Crystals of space group R-3 screened for band gap

The task is to find which of 11 crystals of space group R-3 has a band gap of 2.332 eV, within 0.100 eV. The band gap is calculated for one candidate at a time with r2SCAN in VASP. For all candidates the mean atomic mass is available in advance:

```
candidate  mean atomic mass (u)
Mg6TeSO12                 24.87
AlRuBi2O6                 64.20
Mn3WO6                    44.46
ZrNiO3                    39.58
AlInS3                    47.60
Zr3CN                     59.94
AlGa8Ni6                  62.46
SiGe3O8                   31.16
Cu2WSnO6                  52.56
CuSnO3                    46.05
LaScB2S6                  39.78
```

Earlier results show that band gaps of crystals of space group R-3 mostly fall as their mean atomic masses rise. The choice of candidates follows this.

For Cu2WSnO6, the first candidate, the calculated band gap is 0.765 eV.

The result falls short of the target. The next candidate has a lower mean atomic mass: ZrNiO3 (39.58 u), which gives 2.600 eV.

A linear estimate from the last two results gives a mean atomic mass of roughly 41.48 u. The closest remaining candidate is LaScB2S6 (39.78 u), with a result of 2.295 eV.

The result matches the target, which identifies this crystal as the one sought and ends the search.